**A screen of crystals of space group R3m by maximum zone-centre phonon frequency without LO shift**

Which of 10 crystals of space group R3m has a maximum zone-centre phonon frequency without LO shift of 646.58 cm⁻¹, within 30.00 cm⁻¹? This is answered by calculating the maximum zone-centre phonon frequency without LO shift of one candidate at a time, with r2SCAN in the unnamed plane-wave code.

The table below lists the mean atomic mass of each candidate, which was known before the search began.

```
candidate,mean atomic mass (u)
MgSiN2,20
Al4GaAs4P,51
GaBSb2,81
MgPbTeSe,110
ZnSnN2,53
In5AsP3N,76
AgCSN,41
Al3GaInN5,34
Ga7Sb2As2P3,70
InAlSb2,96
```

Among crystals of space group R3m, earlier results suggest that the maximum zone-centre phonon frequency without LO shift mostly falls as the mean atomic mass rises. The search uses this to choose the next candidate.

The search starts with In5AsP3N, whose maximum zone-centre phonon frequency without LO shift turns out to be 506.65 cm⁻¹. That is below the target. The next candidate therefore has a lower mean atomic mass: Ga7Sb2As2P3, at 70 u, which gives 365.80 cm⁻¹. Contrary to the rule of thumb, Ga7Sb2As2P3 moved the result away from the target. The mean atomic mass alone does not decide the outcome, and the search goes on. To bring the result up, the search picks a crystal with a lower mean atomic mass: ZnSnN2 (53 u). It gives 642.41 cm⁻¹. This crystal meets the target of 646.58 cm⁻¹, which ends the search.